We look for the biaxial strain in the (0001) plane that brings the mean nearest-neighbour distance of Ni4CuAuSn2 (R-3m) to 2.5281 Å, within 0.0020 Å, using PET-OMat-S calculations in UPET. Only the settings 0, +1.5, +3 and +4.5 % are available for calculation.

We start at 0 % and obtain 2.5679 Å. No setting lies past the first one, and that first run gives a value that is too high. The search therefore turns to the remaining side and tries +1.5 %, which produces 2.5548 Å. Fitting a straight line to the last two runs, we expect the target at about +4.6 %. The run at +4.5 %, the nearest setting, returns 2.5282 Å. This one is within the tolerance, and the search finishes.

The table below lists every run described above, in the order we carried them out.

\begin{tabular}{lr}
\hline
strain (\%) & mean nearest-neighbour distance (Å) \\
\hline
0 & 2.5679 \\
1.5 & 2.5548 \\
4.5 & 2.5282 \\
\hline
\end{tabular}